Finding the share of In replaced by Ga that gives In2O3 (R-3c) a chosen volume per atom

We look for the share of In replaced by Ga at which In2O3 (R-3c) has a volume per atom of 12.32 Å³, within 0.20 Å³, using SevenNet-l3i5+D3(BJ) in SevenNet 0.13.0. Only the settings 0, 25, 50, 75 and 100 % are available for runs.

The search begins with a run at 100 %, which gives 9.90 Å³. Since the first run already used a setting at the edge of the range and gave too low a value, only one direction is left. The run with 75 % gives 10.62 Å³. From the last two runs, a linear estimate places the target at about 16 %. At 25 %, the nearest available setting, we obtain 12.18 Å³. This meets the target of 12.32 Å³ within the tolerance, so no further runs are needed. In total the search took three runs.